Among 9 crystals that contain ruthenium, we look for a maximum zone-centre phonon frequency without LO shift of 578.17 cm⁻¹, within 20.00 cm⁻¹. Calculations with MACE-MPA-0 in MACE handle one candidate at a time. The mean nearest-neighbour distance of every candidate is known from previous calculations. Here they are.

```
candidate           structure  mean nearest-neighbour distance (Å)
Ti3Ta2CuRu4              P4mm                                2.671
LaRu3As2               P6/mmm                                2.635
BaCaRu2O6                Imm2                                2.108
Sc2AlRuO6                I4/m                                1.938
AlRuO3       cubic perovskite                                1.981
CoRu7                   P-6m2                                2.626
CoNiRu2Si4                 Pm                                2.359
Ru4Si3C                    R3                                2.179
Ir2RuSi6                P-3m1                                2.459
```

Among crystals that contain ruthenium, a larger mean nearest-neighbour distance usually goes with a lower maximum zone-centre phonon frequency without LO shift. The search uses this as a guide.

First up is Ir2RuSi6, with a result of 325.97 cm⁻¹. That is too low, so the next candidate should have a smaller mean nearest-neighbour distance. The choice is Ru4Si3C, whose mean nearest-neighbour distance is 2.179 Å. It gives 523.03 cm⁻¹. A linear estimate from the last two results points to a mean nearest-neighbour distance near 2.101 Å. The closest remaining candidate is BaCaRu2O6, with 2.108 Å. Its result is 569.56 cm⁻¹. It lies within the tolerance, so this is the crystal that was sought. The search took three runs.